### Screening of crystals that contain bismuth for a target minimum direct gap

Among 12 crystals that contain bismuth, the aim was to find one with a minimum direct gap of 2.411 eV, within 0.090 eV. Each candidate was calculated separately with PBE in Quantum ESPRESSO 7.5.

The following table gives the volume per atom of the candidates, which had been calculated earlier.

| candidate | structure | volume per atom (Å³) |
|---|---|---|
| LuAl2BiO6 | Fm-3m | 10.408 |
| TaPb2BiS6 | C2/m | 25.474 |
| K2NbBiO6 | Fm-3m | 14.011 |
| NaBiO2 | P4mm | 16.711 |
| TlBiSeO | C2/m | 24.410 |
| Cs2InBiBrCl5 | I4mm | 39.099 |
| Au2BiAsO8 | C2 | 17.381 |
| BeBi3PS4 | P-43m | 24.842 |
| Ba2Bi2O5 | P2_1/c | 19.831 |
| VBi2AsO8 | I-4 | 13.150 |
| Cs5Sr2BiSb2 | I4mm | 50.759 |
| LaGa2BiO6 | P4/mmm | 11.945 |

Since earlier results for crystals that contain bismuth mostly paired a larger volume per atom with a smaller minimum direct gap, this was used to decide which candidate to try. The first calculation was for Cs2InBiBrCl5, and the result was 1.433 eV. To bring the value up, a candidate with a smaller volume per atom was needed. The choice was TaPb2BiS6, at 25.474 Å³, and its result was 0.695 eV. Contrary to the rule of thumb, the result for TaPb2BiS6 was further from the target. So the volume per atom was not all that counted, and I carried on with the search. Since the result was below the target, I moved to a smaller volume per atom and took LuAl2BiO6 (10.408 Å³). This gave 2.469 eV. This matched the target of 2.411 eV, and the search was stopped.